### Finding the share of In replaced by Ga that gives In2CdS4 (Ama2) a chosen density

Let's find the share of In replaced by Ga at which the density of In2CdS4 (Ama2) hits 4.22 g/cm³, within 0.02 g/cm³. We use VASP with r2SCAN for each run. The list of possible settings is short: 0, 25, 50, 75 and 100 %. Nothing outside that list can be run.

At 75 %, our first calculation comes out at 4.01 g/cm³.

The value is below the target, and one point doesn't show us the direction. A second run at 25 % gives 4.21 g/cm³. This is close enough to 4.22 g/cm³, and we can stop after two runs.